Our goal here is a lattice parameter b of 8.36 Å for Ge7Sn (Amm2), within 0.01 Å. We vary the share of Ge replaced by As and calculate each setting with SevenNet-l3i5 in SevenNet. The runs are limited to 0, 3.57, 7.14 and 14.29 %, and nothing in between.

At 0 %, our first calculation gives 8.28 Å. Starting at an end of the range, we get a value that is too low. That leaves one direction to search in. 3.57 % comes next and gives 8.30 Å. We take a linear estimate through the last two runs: about 14.3 %. The nearest available setting, 14.29 %, gives 8.35 Å. Close enough: the result sits within the tolerance, so the search ends here.